Among 10 films that contain silicon, one with an electron affinity of 2.59 eV is wanted, to within 0.10 eV. The electron affinity is obtained for each candidate in turn with HSE06, using the unnamed code. All crystal structures were relaxed beforehand with PBEsol.

Previous calculations give the band gap for each of the candidates. These values are set out in the table that follows.

| candidate | crystal structure | film | band gap (eV) |
|---|---|---|---|
| TiSiN2O(010) | Cc | 11.6 Å | 3.06 |
| Ti2Ni2SiGe(110) | – | 8 Å, Si at the surface | 0.43 |
| Mg2SiSnN4(100) | I-4 | 11.8 Å | 0.58 |
| SiC(10-10) | wurtzite | 8.0 Å, H-capped | 3.94 |
| SiO2(100) | P4_12_12 | 10.1 Å | 3.96 |
| Sc2TiSiO7(010) | Cm | 13.0 Å | 5.64 |
| CdCu2SiTe4(100) | I-42m | 15.2 Å | 1.10 |
| HfSiC2(11-20) | – | 10 Å, Hf at the surface | 1.49 |
| Hg5Si2Ge3S5(11-20) | – | 9 Å, Si at the surface | 0.87 |
| Si2Ge(11-20) | P3m1 | 3.9 Å, H-capped | 2.85 |

Among films that contain silicon, a larger band gap has mostly gone with a smaller electron affinity in earlier results, and the choice of candidates is guided by this.

1. The first candidate is Ti2Ni2SiGe(110), with an electron affinity of 3.71 eV.
2. This is too high, so the next candidate has a larger band gap: Si2Ge(11-20), with 2.85 eV. It gives 2.62 eV.

Being within the tolerance, this crystal satisfies the search, and no further candidates are examined.